At which shear strain between [010] and [001] does the band gap of TiO2 (Pbca) come to 2.389 eV, within 0.010 eV? PBEsol calculations in Quantum ESPRESSO 7.5 were used to find out. Runs were restricted to 0, +2.25, +4.5 and +6.75 %.

Run one was done at 0 % and gave 2.335 eV.
The initial setting was at one end of the range, and the result was too low. All remaining candidates lay on one side of it. The next run used +4.5 % and gave 2.428 eV.
The last two runs, joined by a straight line, indicated about +2.6 %. At +2.25 %, the closest available, the result was 2.360 eV.
Between the neighbouring settings +2.25 % and +4.5 % the result crossed 2.389 eV, but no available setting came within the tolerance. The best result was 2.360 eV, from +2.25 %. A linear estimate placed the crossing near +3.2 %.

A complete log of the runs, in order of execution, follows.

| strain (%) | band gap (eV) |
|---|---|
| 0 | 2.335 |
| 4.5 | 2.428 |
| 2.25 | 2.360 |